We seek the biaxial strain in the (001) plane at which the mean nearest-neighbour distance of BaSrHf2O6 (P4/mmm) equals 2.2334 Å to within 0.0010 Å. The calculations use PBEsol as implemented in Quantum ESPRESSO. Runs are limited to -1.5, -1, -0.5 and 0 %, and no intermediate settings are available.

At 0 %, the starting point, the result is 2.2362 Å. So far the value is too high. It is known that stretching a crystal usually moves its atoms apart. The search therefore moves to -1 %, which gives 2.2220 Å. With the target between the values at -1 % and 0 %, the next setting is -0.5 %, lying between them. The result is 2.2294 Å. The target of 2.2334 Å falls between the results obtained for -0.5 % and 0 %, two adjacent settings, and both miss it by more than the tolerance. The search therefore ends with 0 % as the closest setting, at 2.2362 Å. A straight line through the two results reaches the target near -0.21 %.